Using PBE+D3(BJ) in VASP, we calculate the volume per atom of one candidate after another from 13 crystals that contain iodine until one comes within 0.60 Å³ of 15.83 Å³. For each candidate we already know the mean atomic mass, as listed below.

```
candidate          mean atomic mass (u)
La2TeI2 (R-3m)                      132
Y2C2IBr (Cm)                         68
AlAuPI (R3m)                         95
Y2GeI2 (C2/m)                       101
LiInI4 (P-3m1)                      105
BaPbPI (Pmm2)                       126
Bi2IBrO2 (P4mm)                     109
La2C2IBr (Cm)                        85
AgI (P6_3mc)                        117
CdHgI2Br2 (P-4m2)                   121
AgIO4 (I-42m)                        50
Ti2As3P2I3 (Cm)                      76
NiICl (R3m)                          74
```

Among crystals that contain iodine, a higher mean atomic mass has mostly gone together with a larger volume per atom in earlier results, and this is used to choose among the candidates. The first candidate is La2TeI2, whose volume per atom comes out as 37.35 Å³. Since the value exceeds the target, the next candidate should have a lower mean atomic mass. This is Y2C2IBr, at 68 u, which yields 22.64 Å³. That is too high, so the next candidate is a crystal with a lower mean atomic mass: AgIO4, whose mean atomic mass is 50 u. It gives 16.09 Å³. This crystal is therefore the one we were looking for, and no further candidates need checking.